Calculations with r2SCAN, carried out in VASP 6.6.1, are used to find the strain along [11-20] under uniaxial stress that brings the density of Zr2HfN3 (P-3m1) to 9.333 g/cm³, within 0.010 g/cm³. Runs exist for -2.4, -1.2, 0, +1.2 and +2.4 % only.

The search begins at −2.4 %, with a result of 9.482 g/cm³.

Given that stretching a crystal usually lowers its density, and that the present result is too high, the search continues with −1.2 %. The value there is 9.431 g/cm³.

A straight line through the last two runs reaches the target at about +1.1 %. The nearest available setting is +1.2 %, which gives 9.335 g/cm³.

The search is complete after three runs, since the result lies within the tolerance.